We look for the strain along [010] under uniaxial stress that brings the transverse strain of ScTiN2 (Pmmn) to 0.19 % within 0.04 %, using PBE in VASP 6.6.1. Only -2, -1, +1 and +2 % are available as settings for the runs.

We begin with +2 %. The result is -0.36 %. The current result is too low. We use the fact that a crystal that is stretched in one direction usually shrinks across it and choose -1 % as the next setting. This run gives 0.19 %. The result meets the target 0.19 % within the tolerance, and we stop here after two runs.